### Progress report: searching crystals that contain indium for a chosen formation energy

The question is which of 13 crystals that contain indium has a formation energy of -1.093 eV/atom, within 0.080 eV/atom. We calculate the formation energy with LDA in ABINIT 10.8.3, one candidate at a time.

Below is the mean atomic mass of each candidate, which is available before any of the new calculations.

```
candidate      structure  mean atomic mass (u)
VInFe2           Heusler                    69
NbInPt      half-Heusler                   134
GaIn2P3               Cc                    65
ScAl2InO6             R3                    31
Ga2InAs2N           P3m1                    70
In2SbAs            P-4m2                   107
GaInSbAs            P3m1                    95
AlGa2In3N6          P31m                    50
In4SbAs3           I-42m                   101
In4BiP3            P-43m                    95
ScInN2             I-42d                    47
AlInAs2              R3m                    73
Sc8AlInN10          P2/m                    32
```

A useful guide comes from earlier results for crystals that contain indium: where the mean atomic mass is higher, the formation energy is mostly higher as well.

The first candidate is AlInAs2, and its formation energy comes out as -0.319 eV/atom.

Since the value is too high, we picked ScInN2, which has a lower mean atomic mass of 47 u. The result is -1.069 eV/atom.

With this value inside the tolerance, the search is complete and this crystal is the answer.